### Locating a crystal of required band gap among films that contain gallium

A crystal is sought among 13 films that contain gallium whose band gap lies within 0.08 eV of 0.39 eV. The candidates are calculated in turn with PBE, run in VASP. For each candidate, the table lists the mean nearest-neighbour distance obtained in earlier calculations.

| candidate | crystal structure | film | mean nearest-neighbour distance (Å) |
|---|---|---|---|
| Al4GaAs4P(11-20) | R3m | 4.0 Å | 2.3872 |
| AlGa2As3(001) | – | 8 Å, Ga at the surface | 2.6389 |
| Al3Ga2InSb6(100) | C2 | 13.3 Å | 2.6979 |
| AlGa2SbP2(100) | I-4m2 | 4.1 Å | 2.3641 |
| Ga2Ni3Sb2(110) | C2/m | 10.9 Å | 2.4154 |
| AlGa4P5(100) | I-4 | 17.4 Å | 2.3796 |
| Al2GaIn2Sb5(100) | Imm2 | 9.1 Å | 2.7211 |
| Ga5SbP4(100) | Imm2 | 6.0 Å | 2.3977 |
| CaGa2Sb2(11-20) | R-3m | 6.5 Å | 2.7026 |
| Sc4GaIn(11-20) | P-6m2 | 5.0 Å | 2.9229 |
| GaAlN2(100) | Pca2_1 | 13.7 Å | 1.8750 |
| Lu2Al3Ga3(111) | – | 10 Å, Al at the surface | 2.9303 |
| Al2GaP3(100) | I-4m2 | 5.8 Å | 2.3561 |

For films that contain gallium, earlier results suggest that a larger mean nearest-neighbour distance usually comes with a smaller band gap, so the choice follows that trend.

For Ga2Ni3Sb2(110), chosen first, the result is 0.00 eV.

The result is below the target. The next candidate should have a smaller mean nearest-neighbour distance, and Al2GaP3(100) (mean nearest-neighbour distance 2.3561 Å) gives 0.51 eV.

The value is too high. Moving to a larger mean nearest-neighbour distance, we calculate Ga5SbP4(100), whose mean nearest-neighbour distance is 2.3977 Å, and obtain 0.44 eV.

This matches the target of 0.39 eV within the tolerance. The crystal sought has been found.